We searched for the pressure that brings the band gap of BaSnO3 (cubic perovskite) to 1.2 eV within 0.1 eV, calculating each setting with PBE in VASP. The available runs are restricted to 0, 5, 10 and 20 GPa, and intermediate settings were not computed.

We started at 0 GPa, which gives 0.4 eV. With the first run at an extreme setting giving too low a value, there was only one way to go, and 5 GPa was run next, giving 0.8 eV. The last two runs, joined by a straight line, suggest roughly 10.0 GPa, and the nearest setting we could use, 10 GPa, yields 1.2 eV. At 10 GPa we obtain 1.2 eV, close enough to 1.2 eV, and the search is complete after three runs.